# On the share of Ge replaced by C required for a prescribed volume per atom of Si3Ge (R3m)

At which share of Ge replaced by C does the volume per atom of Si3Ge (R3m) attain 15.89 Å³, within a tolerance of 0.30 Å³? This question is addressed by PET-OMAD-S calculations in UPET. Calculations could be carried out only at 0, 25, 50, 75 and 100 %.

At 25 %, the first result is 19.02 Å³. This value is too high, and since a single run does not indicate the direction of change, a second run is made at 0 %. It gives 20.60 Å³. A linear estimate from the last two runs gives about 75 %. The nearest setting that can be used is 75 %, yielding 16.05 Å³. The result agrees with the target of 15.89 Å³ within the tolerance, which concludes the search.

For reference, the complete sequence of runs is given in the following table.

| share replaced (%) | volume per atom (Å³) |
|---|---|
| 25 | 19.02 |
| 0 | 20.60 |
| 75 | 16.05 |